**Locating a chosen shear modulus among crystals of three elements**

This search looks for a shear modulus of 16.3 GPa, within 3.0 GPa, among 12 crystals of three elements. Each candidate is calculated in turn with SevenNet-0 in SevenNet.

For each candidate, the mean nearest-neighbour distance is known from previous calculations. These values are shown below.

| candidate | structure | mean nearest-neighbour distance (Å) |
|---|---|---|
| Rb2Sn2O5 | P4/mmm | 2.246 |
| SiPbO4 | F-43m | 1.693 |
| CuPTe2 | P-4m2 | 2.601 |
| Nb2Cu3Ag | P3m1 | 2.699 |
| LuHS | P4/nmm | 2.434 |
| SiGe8Sn | Cm | 2.488 |
| AlInP2 | P-4m2 | 2.444 |
| GeCO4 | P2 | 1.488 |
| Al4Ni3Cu | P4/mmm | 2.506 |
| ErVC2 | R-3m | 2.211 |
| Zr2NbO6 | P-3m1 | 2.178 |
| TaNbO4 | Cmmm | 2.025 |

The choice of candidates follows a trend in earlier results for crystals of three elements. There, a larger mean nearest-neighbour distance mostly comes with a lower shear modulus.

We compute TaNbO4 first and obtain 69.2 GPa. Since the value is above the target, we try Nb2Cu3Ag, with a larger mean nearest-neighbour distance of 2.699 Å. This gives 15.1 GPa. This crystal is therefore the one sought, and the search ends.